Screening of crystals of space group P6_3/mmc for a specified density

Using r2SCAN+rVV10 in the unnamed plane-wave code, we calculated the density for one candidate at a time in order to find which of 11 crystals of space group P6_3/mmc reaches 9.300 g/cm³ within 0.200 g/cm³.

The following table gives the known mean atomic mass of each candidate.

\begin{tabular}{lr}
\hline
candidate & mean atomic mass (u) \\
\hline
KF & 29.05 \\
ZnO & 40.69 \\
NaH & 12.00 \\
BN & 12.41 \\
PtSe2 & 117.67 \\
GaAs & 72.32 \\
MoS2 & 53.36 \\
NaF & 20.99 \\
GaS & 50.89 \\
SrO & 51.81 \\
WS2 & 82.65 \\
\hline
\end{tabular}

The selection relied on a trend seen in earlier results for crystals of space group P6_3/mmc, in which a higher mean atomic mass usually accompanies a higher density.

1. For the first candidate, WS2, the calculation gave 7.571 g/cm³.
2. The result lies below the target. The next candidate, PtSe2, has a higher mean atomic mass (117.67 u) and gave 9.299 g/cm³.

This crystal thus satisfies the target of 9.300 g/cm³ and concludes the search.